We look among 9 crystals that contain tin for a minimum direct gap of 2.977 eV within 0.100 eV, calculating one candidate after another with PBE in VASP.

The table lists the volume per atom of every candidate, as known from earlier calculations.

```
candidate           volume per atom (Å³)
K2SnF6 (P-3m1)                    16.574
SnSe2O6 (P2_1/c)                  17.575
SiGe3Sn2N8 (C2)                   12.451
ZnSn5Se5S (Pm)                    29.361
SnSiO4 (P6_3)                     19.815
ZrHfSnO6 (P3m1)                   11.158
Si5Ge6Sn (C2)                     23.260
Li2Cu2SnS4 (I-42m)                20.174
Ca2TiSnO6 (Pmm2)                  13.070
```

Guide: for crystals that contain tin, earlier results show a smaller minimum direct gap mostly where the volume per atom is larger.

The first run, for Ca2TiSnO6, gives 3.232 eV. Too high. Next is K2SnF6, whose volume per atom is larger (16.574 Å³). Result: 5.125 eV. K2SnF6 contradicts the rule of thumb, moving away from the target. The volume per atom is not all that counts, and the search goes on. To come down, the search turns to a larger volume per atom: Si5Ge6Sn (volume per atom 23.260 Å³) yields 0.619 eV. Linear estimate from the last two results: volume per atom about 19.761 Å³. Closest remaining: SnSiO4 at 19.815 Å³, result 3.016 eV. This matches 2.977 eV within the tolerance, so this crystal is the one looked for.